This section searches for the pressure that gives La4N2O3 (P-6m2) a density of 6.49 g/cm³, within 0.02 g/cm³, using PET-OMat-S in UPET. Calculations are available only at the following settings: 0, 1.5, 3 and 4.5 GPa.

The first run, at 0 GPa, gives 6.37 g/cm³. The next run uses 3 GPa. It was chosen because the value so far is too low and because pressure raises the density. The result is 6.54 g/cm³. A straight line through the last two runs reaches the target at about 2.1 GPa. The nearest setting available is 1.5 GPa, which gives 6.46 g/cm³. The target of 6.49 g/cm³ lies between the results for 1.5 GPa and 3 GPa, which are neighbouring settings, but neither result is within the tolerance. The closer of the two is 1.5 GPa, with 6.46 g/cm³. A straight line between the two results reaches the target at about 2.1 GPa.